Calculations with AM05 in SIESTA are used to find a biaxial strain in the (001) plane for PtS (P4_2/mmc). At that setting, the volume per atom should equal 18.160 Å³ within 0.030 Å³. Calculations are available only at the following settings: -3, -2, -1 and 0 %.

The search starts at −3 %, which gives 17.738 Å³. The current value is too low. We recall that stretching a crystal usually gives it more volume. This points to −1 % as the next setting, and the calculation gives 18.161 Å³. The target of 18.160 Å³ is thus met. The search required two runs.